The question is which of 13 sheets that contain bromine reaches an energy above the bulk of 0.201 J/m² within 0.010 J/m². Each candidate gets its own PET-OMat-S+D3(BJ) calculation in UPET 0.3.1.

Earlier calculations give the following mean nearest-neighbour distance for the candidates:

| candidate | form | mean nearest-neighbour distance (Å) |
|---|---|---|
| CaCdBr4 | single layer | 2.8298 |
| NbSeSBr2 | 2 layers | 2.4659 |
| Hf2BrN2Cl | 3 layers | 2.3438 |
| GaAgBr4 | 2 layers | 2.5898 |
| Re3Te2Se2Br | 2 layers | 2.5731 |
| Bi2I5Br | single layer | 3.0194 |
| Sb2S2IBr | 2 layers | 2.6704 |
| TiPBr | 3 layers | 2.4891 |
| Nb3Br8 | 3 layers | 2.6322 |
| NiBr2 | single layer | 2.5302 |
| MgBr2 | single layer | 2.6781 |
| NiBrCl | 2 layers | 2.4408 |
| HfBrN | single layer | 2.3295 |

The choice is guided by earlier results for sheets that contain bromine, where a larger mean nearest-neighbour distance has mostly come with a lower energy above the bulk. My first calculation is for Bi2I5Br. The result is 0.182 J/m². To bring the value up I go to a smaller mean nearest-neighbour distance: CaCdBr4 at 2.8298 Å gives 0.188 J/m². Drawing a straight line through the two most recent results, the target corresponds to a mean nearest-neighbour distance of roughly 2.4190 Å. Of the candidates left, NiBrCl (2.4408 Å) is nearest, and its result is 0.292 J/m². The result is too high. Next is Nb3Br8, whose mean nearest-neighbour distance is larger at 2.6322 Å, and it gives 0.274 J/m². That is too high, so I take a crystal with a larger mean nearest-neighbour distance: MgBr2, with 2.6781 Å. It gives 0.205 J/m². I stopped here, since this crystal fits the target of 0.201 J/m².